# Locating a target change in volume per atom within a set of point defects in crystals that contain oxygen

The aim was to identify, among 8 point defects in crystals that contain oxygen, a crystal whose change in volume per atom is 1.09 % to within 0.10 %, with each candidate calculated in turn by PBE+U in SIESTA. From earlier calculations, the distance to the site's neighbours is available for all candidates. These values are listed below.

```
candidate  crystal structure                                             defect  mean distance to neighbours (Å)
TiO2                   Fd-3m                         Ge-doped, cell of 24 atoms                           1.7696
HfTi3O8                 P2/m                                           12.5% Cl                           2.5224
YVO4                I4_1/amd                                           16.7% Cd                           2.4646
ZrTiPb2O6               Pmm2                                            16.7% N                           2.1224
MgZnO2                   R3m                         Ni-doped, cell of 28 atoms                           2.0108
TiSiN2O                 P2_1                                             25% Sc                           2.0527
Sr2HfTiO6               I4/m                                            8.33% N                           2.0700
SrTiO3                    Cm  25% V, +0.75% biaxial strain in the (11-20) plane                           1.9664
```

Among point defects in crystals that contain oxygen, a larger distance to the site's neighbours has mostly gone with a larger change in volume per atom in earlier results, and the choice of candidates is guided by this.

1. For the first candidate, Ge-doped TiO2, the calculation gives -1.75 %.
2. As the result is too low, SrTiO3 with 25% V was taken next because of its larger distance to the site's neighbours, 1.9664 Å, and it gives -0.41 %.
3. A linear estimate from the last two results places the target near a distance to the site's neighbours of 2.1867 Å. The closest remaining candidate is ZrTiPb2O6 with 16.7% N, with 2.1224 Å. It gives 1.59 %.
4. On a linear estimate from the two most recent results, the target corresponds to a distance to the site's neighbours near 2.0834 Å. The closest remaining candidate is Sr2HfTiO6 with 8.33% N, at 2.0700 Å. Its result is 1.02 %.

With this result, the search has found the crystal it was looking for, after four runs.